At which strain along [010] under uniaxial stress does the transverse strain of Ti3MoCN (Imm2) reach -0.361 % within 0.070 %? Determined by calculations with PBE in SIESTA. Of all settings, only -3, -1.5, +1.5 and +3 % can be used for runs.

At -3 %: 0.700 %. The result is too high, and a crystal that is stretched in one direction usually shrinks across it. The search therefore continues with -1.5 %, giving 0.332 %.

A straight line through the last two results points to about +1.3 %. The nearest setting, +1.5 %, gives -0.312 %. That matches -0.361 % within tolerance, and the search stops here, after three runs.

Runs in chronological order:

```
strain (%)  transverse strain (%)
-3                          0.700
-1.5                        0.332
1.5                        -0.312
```